**A search among crystals of two elements for a chosen density**

In this section I look among 12 crystals of two elements for one whose density is 6.81 g/cm³, to within 0.50 g/cm³. Each candidate was calculated in turn with MACE-MPA-0, using MACE.

The candidates and their known mean atomic masses are as follows.

```
candidate  structure  mean atomic mass (u)
Ta2N           P-31m                 125.3
Cr3Si          Pm-3n                  46.0
MgO            Pm-3n                  20.2
Sn3Bi2         Pn-3m                 154.8
InBi       CsCl type                 161.9
Si7C              Cm                  26.1
InCu2         I4/mmm                  80.6
AlN         P4_2/mnm                  20.5
IrSn       NiAs type                 155.5
Pd2Rh           C2/m                 105.2
RhRu5           Pmm2                 101.4
TaN        rock salt                  97.5
```

Earlier results for crystals of two elements show that those with a higher mean atomic mass mostly have a higher density. I use this to guide the choice of the next candidate.

The search starts with InBi. Its density is 9.14 g/cm³. This is too high, so I turned to a crystal with a lower mean atomic mass: Ta2N, whose mean atomic mass is 125.3 u. It gives 15.34 g/cm³. The result for Ta2N does not follow the rule of thumb and lies further from the target. The mean atomic mass is therefore not the only factor, and I continue. Since the value exceeds the target, the next candidate should have a lower mean atomic mass. I chose Si7C (26.1 u) and obtained 2.44 g/cm³. A linear estimate from the last two results places the target near a mean atomic mass of 59.7 u. The closest remaining candidate is Cr3Si (46.0 u), which gives 6.71 g/cm³. This crystal is the one sought, and four runs were enough to find it.